## Finding the share of Cl replaced by Br at which NbCl4 (C2/m) reaches a set volume per atom

Goal: a volume per atom of 27.330 Å³ for NbCl4 (C2/m), within 0.200 Å³, by adjusting the share of Cl replaced by Br. All runs use PBE+D3(BJ) in the unnamed code. In this workflow I am limited to the settings 0, 37.5, 62.5, 87.5 and 100 %.

The first run, at 100 %, gives 28.705 Å³. Because the first run, at the end of the range, gave a value that was too high, I could only move in one direction. I chose 87.5 % and obtained 28.317 Å³. A straight line through the last two runs reaches the target at about 56 %. The nearest available setting is 62.5 %, which gives 27.311 Å³. The value is within the tolerance, which completes the search in three runs.